# Reaching a target minimum direct gap in PtSnSeS3 (single layer) by adjusting the strain along a shortest lattice vector under uniaxial stress

We want to find the strain along a shortest lattice vector under uniaxial stress at which PtSnSeS3 (single layer) has a minimum direct gap of 1.36 eV, give or take 0.01 eV. To find it, we run PBE calculations in GPAW. The available settings are limited to 0, +1.5, +3 and +6 %.

We start at +1.5 % and get 1.56 eV. Since the value is too high and one run shows no direction, we add a run at +3 %. It comes out at 1.51 eV. A straight line through the last two runs reaches the target at about +7.5 %. The nearest setting available is +6 %, which gives 1.36 eV. The result falls within the tolerance, so the search is finished after three runs.